Magnesium-doped crystals with a prescribed change in volume per atom

The search covers 10 magnesium-doped crystals, with a change in volume per atom of 0.57 %, within 0.07 %, as the aim. One candidate at a time is calculated with GFN1-xTB in tblite. Earlier calculations supply the distance to the site's neighbours of the candidates, which the table below collects.

\begin{tabular}{lrrr}
\hline
candidate & crystal structure & defect & mean distance to neighbours (Å) \\
\hline
Al6As5P & Pm & Mg-doped, cell of 24 atoms & 2.487 \\
Ga3InAs4 & P-43m & Mg-doped, cell of 32 atoms & 2.473 \\
AlIn2AsP2 & P3m1 & Mg-doped, cell of 24 atoms & 2.530 \\
Al2GaAsP2 & Imm2 & Mg-doped, cell of 30 atoms & 2.508 \\
Al4Ga2As3P3 & P3m1 & Mg-doped, cell of 48 atoms & 2.496 \\
LiPd7 & Fm-3m & Mg-doped, cell of 32 atoms & 2.825 \\
TiC & rock salt & Mg-doped, cell of 54 atoms & 2.209 \\
Al2InP3 & P3m1 & Mg-doped, cell of 24 atoms & 2.497 \\
Al2GaIn2P5 & Cm & Mg-doped, cell of 30 atoms & 2.496 \\
Si3Ge2 & C2/m & Mg-doped, cell of 30 atoms & 2.594 \\
\hline
\end{tabular}

Since earlier results for magnesium-doped crystals mostly pair a larger distance to the site's neighbours with a larger change in volume per atom, the search is steered accordingly.

1. For Mg-doped Al2InP3, the first candidate, the change in volume per atom comes out as -0.79 %.
2. This result is too low, so a crystal with a larger distance to the site's neighbours is taken next: Mg-doped LiPd7, with a distance to the site's neighbours of 2.825 Å. It gives 0.61 %.

This crystal matches the target, and the search ends here.